**Finding the pressure that gives RbGeI3 (cubic perovskite) a target density**

The density of RbGeI3 (cubic perovskite) should come to 4.16 g/cm³, within 0.02 g/cm³. I search over the pressure, with PBE in ABINIT. Only 0, 0.5, 1, 1.5 and 2 GPa can be computed, so I stay with those.

Starting point 1 GPa. Result: 4.38 g/cm³.

I need to correct a value that is too high. Given that pressure raises the density, the setting to try is 0 GPa. It yields 4.16 g/cm³.

That meets the target of 4.16 g/cm³, and I end the search.